**Finding a target maximum zone-centre phonon frequency without LO shift among crystals that contain ruthenium**

Which of 12 crystals that contain ruthenium has a maximum zone-centre phonon frequency without LO shift of 446 cm⁻¹, within 20 cm⁻¹? To find out, the maximum zone-centre phonon frequency without LO shift is calculated for one candidate at a time with PET-OMat-S in UPET 0.3.1. Earlier calculations give the mean nearest-neighbour distance of each candidate, and these values are listed in the table below.

```
candidate      structure  mean nearest-neighbour distance (Å)
Ni3Ru         Cu3Au type                                 2.54
NbVRu2O8              Pm                                 1.96
TiTaRu2Si4          P2/m                                 2.49
TiGaRu2           P4/mmm                                 2.64
TiRu2WN2            P4mm                                 2.04
RuWSi       half-Heusler                                 2.52
Al5Cu5Ru2             R3                                 2.53
TiTaAlRu            Pmmm                                 2.71
NiRu2Mo             P2/m                                 2.56
NiRu11             P-6m2                                 2.63
Ni3RuSi4              Pm                                 2.32
Cu3Ru             P4/mmm                                 2.56
```

The choice of candidates is guided by what earlier results show for crystals that contain ruthenium, namely that those with a larger mean nearest-neighbour distance mostly have a lower maximum zone-centre phonon frequency without LO shift. We start with Cu3Ru, for which the calculation gives 241 cm⁻¹. Because the last value is too low, the next candidate should have a smaller mean nearest-neighbour distance. Ni3RuSi4, at 2.32 Å, is chosen and yields 443 cm⁻¹. The target is met by Ni3RuSi4, at 443 cm⁻¹. This took two runs.